### Finding the biaxial strain in the (110) plane that gives SrF2 (fluorite) a chosen minimum direct gap

Which biaxial strain in the (110) plane gives SrF2 (fluorite) a minimum direct gap of 7.60 eV, to within 0.01 eV? r2SCAN runs in Quantum ESPRESSO settle this. Relaxation of the structures was done first, with PBEsol. The accessible settings are limited to -1.5, -0.75, 0, +0.75 and +1.5 %.

First run: 0 %, giving 7.73 eV. Since the value is too high and the direction is not yet known, the next run is at +0.75 %. It gives 7.67 eV. A straight line through the last two runs reaches the target at about +1.62 %. The nearest available setting is +1.5 %, which gives 7.60 eV. That is within the tolerance. The search stops here, after three runs.